**Strain along [100] under uniaxial stress needed for a given volume per atom in ZrHfSi2O8 (I-4m2)**

At what strain along [100] under uniaxial stress does the volume per atom of ZrHfSi2O8 (I-4m2) come to 10.998 Å³, within a tolerance of 0.010 Å³? Calculations with PBE in VASP 6.6.1 are used to find out. Calculations for this entry are available only at -1.2, 0, +1.2 and +2.4 %.

The opening run is made at 0 % and comes out at 11.084 Å³. The value so far is too high, and since stretching a crystal usually gives it more volume, the next setting to try is -1.2 %, which gives 10.999 Å³. This result lies within the tolerance, and the search ends.